Calculations with PBE+D3(BJ) in SIESTA are run on one candidate at a time to find which of 11 films with (010) faces has an ionisation energy of 6.03 eV, within 0.06 eV. The geometries come from an earlier relaxation with PBE and were kept as they were for the present calculations. The table below shows the band gap of every candidate, as known from earlier calculations.

| candidate | crystal structure | film | band gap (eV) |
|---|---|---|---|
| Ca4LiGaAs4(010) | Cm | 4.2 Å | 1.2 |
| GaAlSb2(010) | Pmc2_1 | 15.2 Å | 0.7 |
| Sb4Te5Se(010) | Cm | 8.5 Å | 0.9 |
| Ga2S3(010) | Cc | 13.1 Å | 1.8 |
| Ga5Sb2As3(010) | Cm | 8.4 Å | 1.0 |
| GaInS3(010) | Cm | 7.7 Å | 2.0 |
| In5As2P3(010) | Cm | 8.6 Å | 1.2 |
| Ga2InN3(010) | Cm | 15.0 Å | 0.8 |
| Al3BP4(010) | Cm | 3.7 Å | 1.8 |
| Al4SbAsP2(010) | Cm | 4.1 Å | 2.0 |
| Al2GaAsP2(010) | Imm2 | 11.8 Å | 1.1 |

Earlier results for films with (010) faces show that those with a larger band gap mostly have a higher ionisation energy, and this guided the choice of candidates.

For Al2GaAsP2(010), the first crystal tried, the result is 5.20 eV.

To bring the value up, the search turns to Ga2S3(010), which has a larger band gap of 1.8 eV. Its result is 6.00 eV.

That result matches the target of 6.03 eV, so this crystal is the one that was sought.